# Finding the share of Ge replaced by Si that gives ZnGeP2 (P-4m2) a chosen effective electron mass

Which share of Ge replaced by Si gives ZnGeP2 (P-4m2) an effective electron mass of 0.18 mₑ? The tolerance is 0.01 mₑ. Runs with HSE06 in the unnamed plane-wave code settle this. Runs are available only at the following settings: 0, 33.3, 66.7 and 100 %.

At 100 % the result is 0.48 mₑ. The first setting tried was the outermost one available. The value it produced was too high. Only one direction is left open. The next run uses 33.3 % and returns 0.20 mₑ. The trend is right but incomplete. The run at 0 %, further along, gives 0.18 mₑ. The result matches the target of 0.18 mₑ within the tolerance. The search stops after three runs.